Biaxial strain in the (001) plane required for a given density of BaPtGe (P2_13)

For BaPtGe (P2_13), the biaxial strain in the (001) plane is adjusted until the calculated density lies within 0.01 g/cm³ of 8.41 g/cm³. All runs use PET-OMat-S in UPET. Calculations are available only at the following settings: -3, -2, -1 and 0 %.

Run 1: at 0 %, result 8.31 g/cm³. Present result: too low. Relevant relation: stretching a crystal usually lowers its density. Next setting: -1 %. Result at -1 %: 8.36 g/cm³. A straight line through the last two runs reaches the target at about -2.0 %. The nearest available setting is -2 %, which gives 8.40 g/cm³. The deviation from 8.41 g/cm³ is within the tolerance. The search is complete after three runs.